For Ga2AsP (P-4m2), the band gap depends on the biaxial strain in the (001) plane. This search finds the biaxial strain in the (001) plane that gives a band gap of 0.810 eV, within 0.020 eV. The calculations are done with PBEsol in ABINIT. The available settings are limited to -4.5, -3, -1.5 and 0 %.

The search starts at 0 %. The result is 1.029 eV. The first run used the setting at one end of the range, and its value is too high. Only settings on one side of it remain. The next run uses −3 %. It gives 0.821 eV. The target of 0.810 eV is reached within the tolerance. The search stops after two runs.